Calculations with PBEsol in GPAW 26.7.0 search 11 films that contain silicon for a work function of 4.15 eV, within 0.06 eV, one candidate at a time. The following table reports the mean nearest-neighbour distance of each candidate as known from earlier calculations.

| candidate | crystal structure | film | mean nearest-neighbour distance (Å) |
|---|---|---|---|
| BaAlSi(11-20) | P-6m2 | 6.4 Å | 2.75 |
| PdPtSiGe(100) | Pmn2_1 | 7.2 Å | 2.40 |
| HfSi2(100) | Fddd | 3.8 Å | 2.52 |
| NiSi2(111) | fluorite | 9.3 Å | 2.31 |
| TaSiGe(001) | – | 8 Å, Ge at the surface | 2.65 |
| TiSi(100) | Pnma | 12.9 Å | 2.45 |
| CoMoSi(110) | half-Heusler | 3.9 Å | 2.25 |
| NbWSi2Ge2(100) | C2/m | 8.1 Å | 2.58 |
| Ti2SiGe(010) | P-6m2 | 5.2 Å | 2.51 |
| Si3Ge3SnC(010) | Cm | 11.4 Å | 2.15 |
| WMoSi4(100) | Cmmm | 9.1 Å | 2.53 |

The choice follows a trend from earlier results for films that contain silicon: those with a larger mean nearest-neighbour distance mostly have a smaller work function.

1. For the first candidate, WMoSi4(100), the calculation gives 4.36 eV.
2. That is too high, so the next candidate has a larger mean nearest-neighbour distance: NbWSi2Ge2(100), at 2.58 Å. It gives 4.29 eV.
3. A straight line through the last two results puts the target at a mean nearest-neighbour distance of about 2.68 Å. Of the candidates left, TaSiGe(001) comes nearest with 2.65 Å, and it gives 4.11 eV.

This crystal is the one the search looks for, so the search ends.